Searching crystals that contain phosphorus for a target band gap

Among 10 crystals that contain phosphorus, we search for a band gap of 0.99 eV, with a tolerance of 0.07 eV. The band gap is calculated for one candidate after another, with r2SCAN+rVV10 in VASP. The relaxation of the structures was done beforehand, with PBE.

Below is the known mean atomic mass for each candidate.

| candidate | structure | mean atomic mass (u) |
|---|---|---|
| GaIn2AsP2 | Cm | 72.7 |
| GaInAsP | Pmm2 | 72.6 |
| Al5As3P2 | R3m | 42.2 |
| MgNiPCl | I-4m2 | 37.4 |
| Y4PTe3 | Pm-3m | 96.2 |
| Ga3SbP2 | P3m1 | 65.5 |
| In5As3P2 | R3m | 86.1 |
| Al6Sb2As3P | Cm | 55.1 |
| Li2TaPO6 | R-3 | 32.2 |
| GaBP2 | P-4m2 | 35.6 |

The choice was guided by earlier results for crystals that contain phosphorus. In that group, those with a higher mean atomic mass mostly have a smaller band gap.

Our first candidate is MgNiPCl, with a calculated band gap of 0.00 eV.

Since the result is too low, we look for a lower mean atomic mass. Li2TaPO6 has 32.2 u. Its result is 3.96 eV.

A straight line through the last two results puts the target at a mean atomic mass of about 36.1 u. Of the crystals left, GaBP2 comes closest, at 35.6 u. It gives 0.49 eV.

The search ends here without a match. From the results so far and the search rule, the wanted crystal should have a mean atomic mass between 32.2 u and 35.6 u. None of the untried candidates has a mean atomic mass in this range. The closest result was that of GaBP2, with 0.49 eV.